# Share of Ir replaced by Rh as a means of adjusting the Grüneisen parameter of Ir (fcc)

Calculations with PBEsol in VASP 6.6.1 were used to find the share of Ir replaced by Rh at which Ir (fcc) has a Grüneisen parameter of 2.47, within 0.01. No setting other than 0, 25, 50, 75 and 100 % is accessible to the calculations.

The initial run at 50 % resulted in 2.39. Since one run alone gives no direction and the value was too low, a second run followed at 75 %. It yielded 2.34. A linear estimate from the last two runs places the target near 10 %. We used the nearest available setting, 0 %, and obtained 2.47. This meets the tolerance. In total, the search required three runs.

The table below lists all runs described above in the order in which they were performed.

| share replaced (%) | Grüneisen parameter at 300 K |
|---|---|
| 50 | 2.39 |
| 75 | 2.34 |
| 0 | 2.47 |